# Matching a required volume per atom within a set of crystals that contain germanium

The task is to find which of 15 crystals that contain germanium has a volume per atom of 33.497 Å³, within 0.800 Å³. The volume per atom is calculated for one candidate at a time with SevenNet-l3i5 in SevenNet.

The table below gives the known mean atomic mass for every candidate.

| candidate | structure | mean atomic mass (u) |
|---|---|---|
| Si9Ge | I-4m2 | 32.54 |
| VNi2PdGe2 | P4mm | 70.00 |
| LaPd2Ge2 | I4/mmm | 99.40 |
| La3ScGe3 | P-6m2 | 97.08 |
| ZrSi5Ge6 | C2 | 55.62 |
| GeO2 | P3_221 | 34.88 |
| Co2GeO4 | spinel | 36.36 |
| Cr2GeC | P6_3/mmc | 47.16 |
| Ni6Ir2Si7Ge | Pm | 62.86 |
| Zn2Ge2AsP3 | C2 | 55.48 |
| Mg2GeSnO6 | Cm | 33.59 |
| La5Ge3 | P6_3/mcm | 114.05 |
| Si2Ge3Sn2C | Cmm2 | 65.44 |
| ZrHfSi2Ge4O16 | C2/m | 36.35 |
| GeSn4 | R-3m | 109.49 |

Earlier results for crystals that contain germanium show that those with a higher mean atomic mass mostly have a larger volume per atom. The search uses this to choose the next candidate. For La3ScGe3, the first candidate, the result is 28.175 Å³. Too low. The next candidate, GeSn4, has a higher mean atomic mass of 109.49 u and gives 33.344 Å³. This crystal is the one that was looked for, and the search ends after two runs.